Among 13 crystals that contain niobium, we want one with a density of 9.9 g/cm³, accepting a deviation of up to 0.1 g/cm³. The candidates are run one by one with MACE-MPA-0+D3(BJ) in MACE. The mean atomic mass is already known for each candidate and is listed in the table below.

```json
[
  {"candidate": "KNbO3 (R3m)", "mean atomic mass (u)": 36.0},
  {"candidate": "NbAsO4 (P-1)", "mean atomic mass (u)": 38.6},
  {"candidate": "ScNbBr2N2 (Pmm2)", "mean atomic mass (u)": 54.3},
  {"candidate": "LiNbS2 (P6_3/mmc)", "mean atomic mass (u)": 41.0},
  {"candidate": "La3NbO7 (Pnma)", "mean atomic mass (u)": 56.5},
  {"candidate": "TaNb3N4 (Pmm2)", "mean atomic mass (u)": 64.5},
  {"candidate": "YScTaNbO8 (P2)", "mean atomic mass (u)": 44.6},
  {"candidate": "CsNbO3 (Amm2)", "mean atomic mass (u)": 54.8},
  {"candidate": "NaNbO3 (R-3)", "mean atomic mass (u)": 32.8},
  {"candidate": "YNbO4 (C2/c)", "mean atomic mass (u)": 41.0},
  {"candidate": "KNbO3 (Amm2)", "mean atomic mass (u)": 36.0},
  {"candidate": "Li2NbBiO6 (R-3)", "mean atomic mass (u)": 41.2},
  {"candidate": "Ba3SrNb2O9 (P-3m1)", "mean atomic mass (u)": 55.3}
]
```

Earlier results for crystals that contain niobium show that those with a higher mean atomic mass mostly have a higher density. We use this to guide the choice of candidates. A first run for YNbO4 yields 5.4 g/cm³. Too low. We therefore moved to a higher mean atomic mass and took TaNb3N4, with 64.5 u. It yields 9.9 g/cm³. The result lies close enough to 9.9 g/cm³, which makes this crystal the one we wanted. The search ended after two runs.